**The biaxial strain in the (001) plane that brings MgO (rock salt) to a chosen band gap**

This search looks for the biaxial strain in the (001) plane that gives MgO (rock salt) a band gap of 5.79 eV, within 0.02 eV. Each run is a calculation with r2SCAN in the unnamed plane-wave code. Runs were possible at a fixed set of values, namely -0.8, 0, +0.8 and +1.6 %.

We start at 0 %. The result is 5.69 eV.

The result lies below the target. A second run, at +1.6 %, is needed to find the direction. It yields 5.44 eV.

By a linear estimate, the target lies near −0.64 %. The next run uses the closest setting, −0.8 %. It returns 5.78 eV.

The value falls within the tolerance. With three runs, the search is complete.